### Finding the strain along [010] under uniaxial stress that gives ZrO2 (P2_1/c) a chosen effective electron mass

We seek the strain along [010] under uniaxial stress at which ZrO2 (P2_1/c) has an effective electron mass of 1.51 mₑ, to within 0.03 mₑ. The answer comes from PBEsol calculations run in the unnamed plane-wave code. No settings other than -0.75, 0, +0.75 and +1.5 % can be run.

The initial run is made at −0.75 % and gives 1.57 mₑ. The opening run, at an outermost setting, returned a value above the target. All remaining candidates lie on one side of it. The search continues with 0 %, which gives 1.41 mₑ. The neighbouring settings −0.75 % and 0 % bracket the target of 1.51 mₑ. Neither result lies within the tolerance. The closer of the two is −0.75 %, with 1.57 mₑ. A straight line between the two results reaches the target at about −0.47 %.